We look for a crystal with a surface energy of 0.563 J/m², allowing 0.050 J/m², among 12 films with (11-20) faces. One candidate at a time is calculated with MACE-MPA-0 in MACE 0.3.16.

Previous calculations provide the mean nearest-neighbour distance of each candidate. They are listed in the table below.

| candidate | crystal structure | film | mean nearest-neighbour distance (Å) |
|---|---|---|---|
| CdSnTe2(11-20) | R-3m | 4.5 Å | 2.89 |
| CdGeN2(11-20) | P3m1 | 4.9 Å | 1.92 |
| MoP(11-20) | WC type | 9.7 Å | 2.40 |
| AlInP2(11-20) | R3m | 4.0 Å | 2.37 |
| SrMg2As2(11-20) | P-3m1 | 17.6 Å | 2.76 |
| BeO(11-20) | wurtzite | 13.5 Å | 1.62 |
| NaInSe2(11-20) | R-3m | 7.9 Å | 2.72 |
| Al2InP3(11-20) | P3m1 | 4.0 Å | 2.35 |
| YZnPO(11-20) | R-3m | 5.8 Å | 2.28 |
| Ga4SbAsP2(11-20) | R3m | 8.0 Å | 2.42 |
| AlAgAu(11-20) | R3m | 4.4 Å | 2.56 |
| ZnHgS2(11-20) | R3m | 7.9 Å | 2.38 |

Earlier data on films with (11-20) faces show a tendency that helps here. Those with a larger mean nearest-neighbour distance mostly have a lower surface energy, and the next candidate is chosen accordingly.

We begin with Ga4SbAsP2(11-20). Its surface energy comes out as 0.504 J/m². Because this is too low, we try ZnHgS2(11-20), which has a smaller mean nearest-neighbour distance (2.38 Å), and obtain 0.206 J/m². The rule of thumb fails for ZnHgS2(11-20), whose result lies further from the target. Something besides the mean nearest-neighbour distance plays a part, and the search continues. Since the result lies below the target, we turn to a crystal with a smaller mean nearest-neighbour distance. This is Al2InP3(11-20), at 2.35 Å, and it gives 0.610 J/m². This is close enough to 0.563 J/m², so this crystal is the answer to the search.